The search covers 14 crystals that contain tantalum and stops at one whose formation energy is -0.9317 eV/atom, within 0.1000 eV/atom. Calculations use PBEsol in CP2K 2026.2, one candidate per run.

For each candidate, the volume per atom is already known from earlier calculations:

| candidate | structure | volume per atom (Å³) |
|---|---|---|
| Ca2TaAlO6 | I4/m | 11.09 |
| TaWC2 | Pmm2 | 10.76 |
| Ta2W3 | Fmmm | 16.33 |
| TaSbSe5 | I4mm | 46.14 |
| TaC | P3m1 | 13.64 |
| Ta2PC | P6_3/mmc | 13.24 |
| TaN | NiAs type | 10.56 |
| ZrTaNb2N4 | R-3m | 10.80 |
| TaNbMo2 | P4/mmm | 16.42 |
| Sr2ZrTaO6 | P4/mmm | 13.59 |
| Na2Ta2P3Cl3 | Amm2 | 20.20 |
| K3TaO8 | I-42m | 15.04 |
| Li2TaNbO6 | R-3 | 10.65 |
| RbK2TaO8 | I-4 | 15.60 |

The choice of candidate follows a trend from earlier results for crystals that contain tantalum: where the volume per atom is larger, the formation energy is mostly higher as well.

Calculation of TaN comes first and gives -1.2604 eV/atom.

With the value too low, Ta2PC follows, with a larger volume per atom of 13.24 Å³. It yields -0.8766 eV/atom.

That is within the tolerance, which ends the search with this crystal.